**Density of Ba2ScTaO6 (P4/mmm) as a function of biaxial strain in the (110) plane**

The question considered here is at which biaxial strain in the (110) plane the density of Ba2ScTaO6 (P4/mmm) reaches 6.733 g/cm³, to within 0.007 g/cm³. It is answered by calculations with PET-OMat-S in UPET. Only the settings 0, +0.5, +1 and +1.5 % are accessible to calculation.

A first calculation at +0.5 % yields 6.825 g/cm³. The value obtained so far is too high. Since stretching a crystal usually lowers its density, the next run is made at +1 %, which gives 6.778 g/cm³. A linear estimate from the last two results places the target near +1.48 %. The run is therefore made at +1.5 %, the closest setting available, and yields 6.731 g/cm³. The result is thus close enough to the target, and the search is complete after three runs.